At which biaxial strain in the (0001) plane does the density of GaInAs2 (R3m) come to 5.17 g/cm³, within 0.01 g/cm³? Calculations with PBEsol in GPAW answer this. The available settings are limited to 0, +1.2, +2.4 and +3.6 %, and no runs are possible between or beyond them.

The search begins at 0 %. The result is 5.44 g/cm³.

The value so far is too high. Since stretching a crystal usually lowers its density, the next run moves to +2.4 %, which gives 5.26 g/cm³.

From the last two runs, a linear estimate places the target near +3.6 %. The run at +3.6 %, the nearest available setting, gives 5.17 g/cm³.

The value falls within the tolerance of the target, which completes the search in three runs.